This search covers 9 crystals of space group R3m that contain selenium and targets a maximum atomic spin moment of 2.774 μB within 0.060 μB. The maximum atomic spin moment is calculated for each candidate in turn, with PBEsol in VASP 6.6.1. We start from the mean nearest-neighbour distance of the candidates, as found in earlier calculations.

| candidate | mean nearest-neighbour distance (Å) |
|---|---|
| MnCd4Se5 | 2.60 |
| Mn5SeS4 | 2.39 |
| MnZn4Se5 | 2.45 |
| MnZnSeS | 2.56 |
| MnCdSeS | 2.64 |
| CaMnSeS | 2.68 |
| NaGdSeS | 2.83 |
| Cr3Fe2Se8 | 2.37 |
| MnHgSeS | 2.57 |

For crystals of space group R3m that contain selenium, earlier results suggest that the maximum atomic spin moment is mostly larger where the mean nearest-neighbour distance is larger, and the search follows this trend.

Our first calculation, for MnCdSeS, yields 4.199 μB. The result is above the target. Next is MnZn4Se5, with a smaller mean nearest-neighbour distance of 2.45 Å, giving 4.262 μB. The result for MnZn4Se5 moved away from the target, against the rule of thumb, so the mean nearest-neighbour distance is not all that counts. We continue the search. To bring the value down, the search moves to a smaller mean nearest-neighbour distance and takes Cr3Fe2Se8 (2.37 Å), which gives 2.776 μB. This crystal is the one we were looking for, and the search ends here after three runs.